**Finding the pressure at which ZrHf3O8 (Pmm2) reaches a target lattice parameter c**

The goal is a lattice parameter c of 5.1433 Å for ZrHf3O8 (Pmm2), within 0.0040 Å, by adjusting the pressure. The runs below were done with PBEsol in the unnamed plane-wave code. Of all the settings one might want, only 0, 2, 4 and 6 GPa can actually be computed.

A first run at 0 GPa comes out at 5.1688 Å.

Here it helps to recall that pressure usually shortens the lattice parameters. The value is currently too high, so the next run uses 2 GPa and gives 5.1435 Å. That is within tolerance of the target, so the search stops here.